### Protocol: the pressure needed for a target mean nearest-neighbour distance of Sb (Pm-3m)

Aim: the pressure that brings the mean nearest-neighbour distance of Sb (Pm-3m) to 3.062 Å, within 0.002 Å. Method: PBEsol in SIESTA. I can run the calculations only at the following settings: 0, 0.5, 1 and 1.5 GPa.

I begin with a run at 0 GPa and obtain 3.083 Å.
The last run left the value too high. Given that pressure usually brings the atoms closer together, the next setting should be 0.5 GPa. With it I get 3.075 Å.
A straight line through the last two runs reaches the target at about 1.31 GPa. The nearest available setting is 1.5 GPa, which gives 3.059 Å.
With the target between the values at 0.5 GPa and 1.5 GPa, the next run is at 1 GPa. It yields 3.067 Å.
Result of the search: no setting qualifies. The target of 3.062 Å sits between the values from 1 GPa and 1.5 GPa, two neighbouring settings, and both miss the tolerance. The best I have is 1.5 GPa, at 3.059 Å. A straight line through both results crosses 3.062 Å at about 1.31 GPa.

All runs described so far are summarized below in the order in which I carried them out.

| pressure (GPa) | mean nearest-neighbour distance (Å) |
|---|---|
| 0 | 3.083 |
| 0.5 | 3.075 |
| 1.5 | 3.059 |
| 1 | 3.067 |